### Screening crystals of space group Amm2 that contain oxygen by band gap

For 14 crystals of space group Amm2 that contain oxygen, PBEsol calculations in CP2K determine the band gap one crystal at a time until one matches 2.70 eV within 0.10 eV.

Earlier calculations give the formation energy of each candidate, listed below.

| candidate | formation energy (eV/atom) |
|---|---|
| Hf3TiO8 | −3.510 |
| Zr2HfGeO8 | −2.983 |
| TaVBi2O10 | −1.434 |
| Zr2HfTiO8 | −3.408 |
| Li12Mn4SO11 | −1.789 |
| BaSrZr2O6 | −3.371 |
| Hf3NbO8 | −3.364 |
| GeSiO3 | −1.923 |
| Na3TaNb2O9 | −2.626 |
| SrZr2PbO6 | −2.948 |
| K2TaNbO6 | −2.700 |
| ScBi3S2O4 | −1.360 |
| Sr2TiSnO6 | −2.691 |
| TaVSb2O10 | −1.664 |

The search draws on a trend from earlier results: crystals of space group Amm2 that contain oxygen with a higher formation energy mostly have a smaller band gap.

1. The first candidate is GeSiO3, with a band gap of 2.58 eV.
2. Too low, so we choose Na3TaNb2O9, whose formation energy is lower at −2.626 eV/atom. Its result is 2.02 eV.
3. The rule of thumb fails for Na3TaNb2O9, whose result moves away from the target. Other factors besides the formation energy matter. To raise the value, the next candidate is Zr2HfGeO8, with a lower formation energy of −2.983 eV/atom. It gives 2.47 eV.
4. A linear estimate through the last two results gives a formation energy of about −3.165 eV/atom for the target. Hf3NbO8, at −3.364 eV/atom, comes closest among those left and yields 0.00 eV.
5. Against the rule of thumb, Hf3NbO8 lands further from the target. The formation energy alone does not decide the outcome. Since the value is too low, we move to a lower formation energy and calculate Zr2HfTiO8 (−3.408 eV/atom), which yields 2.74 eV.

This crystal reaches the target of 2.70 eV within the tolerance, and the search stops.